Control of minimum direct gap in LiTaO3 (C2/c) by biaxial strain in the (100) plane

In this example, runs with PBE in VASP 6.6.1 are made at different settings of biaxial strain in the (100) plane until the minimum direct gap of LiTaO3 (C2/c) lies within 0.004 eV of 4.112 eV. Calculations are available only at the following settings: -3, -2, -1 and 0 %.

A first calculation at 0 % gives 4.201 eV. An extreme setting was used first, and the value it produced is above the target. Because no setting lies further out, the search proceeds inward to −2 %, which gives 4.137 eV. From a linear estimate based on the last two runs, the target should be reached at roughly −2.8 %. The nearest available setting is −3 %, so the next run is made there. It gives 4.113 eV. Since this value is within the tolerance, no further run is needed. In total, the search took three runs.